The target is a change in volume per atom of 4.71 %, within 0.30 %. There are 15 point defects in crystals that contain tantalum to choose from. Candidates are calculated one by one, using PBE in Quantum ESPRESSO 7.5.

The table below shows the distance to the site's neighbours for each candidate. These values come from earlier calculations.

| candidate | crystal structure | defect | mean distance to neighbours (Å) |
|---|---|---|---|
| HfTaNbC3 | I4mm | 16.7% B | 2.29 |
| TaNbAl10 | P312 | 10% Sn | 2.94 |
| Ta3CN2 | Amm2 | 16.7% Bi | 2.47 |
| Ta3AlC2 | P6_3/mmc | 16.7% W | 2.19 |
| ZrTaC2 | R-3m | Hf-doped, cell of 28 atoms | 2.32 |
| Ta3NbC4 | Pm-3m | Hf-doped, cell of 32 atoms | 2.26 |
| HfTaAlC | P-3m1 | In-doped, cell of 32 atoms | 3.09 |
| CaTa2PbO6 | I-42m | 16.7% N | 1.99 |
| TaNbC | C2/m | P-doped, +1.5% biaxial strain in the (11-20) plane, cell of 24 atoms | 2.34 |
| LaYTa2O8 | P2 | 12.5% Cl | 2.50 |
| TaNb3C2 | P3m1 | O-doped, cell of 24 atoms | 2.23 |
| Ta | bcc | 3.12% Mo | 2.82 |
| TiTaNbN3 | P-6m2 | 25% Bi | 2.82 |
| Ta4NbVC4 | C2/m | 25% Zr | 2.26 |
| Ta2O5 | Cmmm | 5% P | 2.39 |

Earlier results for point defects in crystals that contain tantalum show a trend. Those with a larger distance to the site's neighbours mostly have a larger change in volume per atom. This guides the choice.

The first calculation is for Ta4NbVC4 with 25% Zr. It gives a change in volume per atom of 3.10 %. The value is too low. The next crystal, Ta2O5 with 5% P, has a larger distance to the site's neighbours: 2.39 Å. It gives 4.72 %. This crystal meets the target of 4.71 %. The search is complete.